Finding the thickness of a hydrogen-capped film with (001) faces at which Ge (diamond) reaches a given band gap

Which thickness of a hydrogen-capped film with (001) faces gives Ge (diamond) a band gap of 1.14 eV, within 0.06 eV? Runs with PBEsol in GPAW 26.7.0 settle the question. Calculations are available only at the following settings: 5.8, 10.1, 14.4 and 18.7 Å.

At 18.7 Å, the first run yields 0.59 eV. Because the first setting lay at the limit of the range and the value came out too low, only one side is left to search. The run at 14.4 Å gives 0.77 eV.

Moving further in the same direction, the run at 10.1 Å gives 1.10 eV. This is within the tolerance, which ends the search after three runs.